Calculations with Stillinger-Weber in LAMMPS 22 Jul 2025 serve to determine the biaxial strain in the (0001) plane at which GaN (wurtzite) reaches a volume per atom of 11.65 Å³, within 0.02 Å³. Calculations can be carried out only at the following settings: -1, -0.5, 0, +0.5 and +1 %.

The first run, at +0.5 %, gives 11.56 Å³.

So far the result is too low, and stretching a crystal usually gives it more volume. This points to +1 % as the next setting, which yields 11.64 Å³. Here the result falls within the tolerance, which concludes the search.